## Matching a target maximum atomic spin moment within films with (101) faces that contain arsenic

Goal: among 10 films with (101) faces that contain arsenic, one with a maximum atomic spin moment of 3.478 μB, within 0.100 μB. Candidates run one by one with PBEsol in VASP. The mean nearest-neighbour distance of each candidate is known from earlier calculations.

```
candidate      crystal structure    film  mean nearest-neighbour distance (Å)
BaCr2As2(101)             I4/mmm   3.8 Å                                2.575
LaCo2As2(101)             I4/mmm   7.5 Å                                2.398
CaCo2As2(101)             I4/mmm   7.4 Å                                2.372
RbFe2As2(101)             I4/mmm  10.7 Å                                2.510
CsFe2As2(101)             I4/mmm  10.8 Å                                2.529
BaFe2As2(101)             I4/mmm   3.7 Å                                2.505
SrCo2As2(101)             I4/mmm  11.1 Å                                2.421
SrFe2As2(101)             I4/mmm  11.1 Å                                2.443
KFe2As2(101)              I4/mmm   7.1 Å                                2.493
EuCo2As2(101)             I4/mmm   7.4 Å                                2.393
```

Earlier results for films with (101) faces that contain arsenic show that those with a larger mean nearest-neighbour distance mostly have a larger maximum atomic spin moment. This guides the choice.

The first candidate, KFe2As2(101), gives 2.159 μB.

The value lies below the target, and a candidate with a larger mean nearest-neighbour distance is taken: CsFe2As2(101) (2.529 Å), which gives 2.213 μB.

The result is too low, so BaCr2As2(101) follows, its mean nearest-neighbour distance larger at 2.575 Å. Result 3.504 μB.

It is within tolerance, so this is the crystal sought.